Which of 13 crystals that contain tungsten has a formation energy of -0.6293 eV/atom, within 0.0400 eV/atom? The formation energy is calculated with PBEsol in the unnamed plane-wave code, one candidate at a time.

The volume per atom of each candidate is known from earlier calculations and is listed below.

```
candidate          volume per atom (Å³)
NbWSi2 (Immm)                    14.808
WN (wurtzite)                    11.547
AgPtW3Mo3 (Pmmm)                 15.370
W3MoO12 (Pmm2)                   13.901
TaWSi2Ge2 (P4mm)                 14.600
TiW2CN2 (Amm2)                    9.992
Ti2AlW (P4_2/mmc)                15.638
TiW3N4 (P3m1)                    11.604
RuWGe2 (Heusler)                 14.268
Ti2Ru3W (P4/mmm)                 14.243
Ti2TaWN2 (P4mm)                  12.026
ZrTiW2N2 (Amm2)                  12.925
WMo2Si6 (C222)                   13.251
```

In earlier results for crystals that contain tungsten, the formation energy is mostly higher when the volume per atom is larger. This relation is used to select the next candidate. First, TiW3N4 is calculated. Its formation energy is -0.5230 eV/atom. With the result too high, the search turns to a smaller volume per atom. WN, with 11.547 Å³, gives -0.2132 eV/atom. For WN, the result departed from the target, in contrast to the expected trend. This shows that the volume per atom alone does not decide the result. The search continues. Since the value exceeds the target, a crystal with a smaller volume per atom is chosen next. This is TiW2CN2, at 9.992 Å³, which gives -0.6570 eV/atom. The search ends here, since this crystal meets the target within the tolerance.